# Biaxial strain in the (0001) plane and the volume per atom of NiRu (R-3m)

Search for the biaxial strain in the (0001) plane that brings the volume per atom of NiRu (R-3m) to 12.58 Å³, within 0.03 Å³. The values are calculated with PET-OMat-S in UPET 0.3.1. Only the following settings are available: -1.6, -0.8, 0, +0.8 and +1.6 %.

Start at 0 %. Result: 12.46 Å³.

Because stretching a crystal usually gives it more volume and the current value is too low, the next setting to try is +1.6 %. This yields 12.74 Å³.

By a linear estimate the target lies near +0.69 %. The nearest setting available is +0.8 %. Result: 12.60 Å³.

The target was 12.58 Å³. This result is within the tolerance, so the search ends.